### Value of pressure giving a required shear modulus for ZnO (zinc blende)

Which pressure gives ZnO (zinc blende) a shear modulus of 34.8 GPa, within 0.7 GPa? This is determined with PBEsol in Quantum ESPRESSO 7.5. The available settings are limited to 0, 5, 10 and 15 GPa.

At 0 GPa the result is 38.9 GPa.
Run one, at the limit of the range, gave too high a value, which leaves the settings on one side. Of these, 10 GPa is next and yields 29.4 GPa.
A linear estimate through the last two results gives about 4.3 GPa. Nearest available is 5 GPa: 34.3 GPa.
That is close enough to the target, so the search stops here.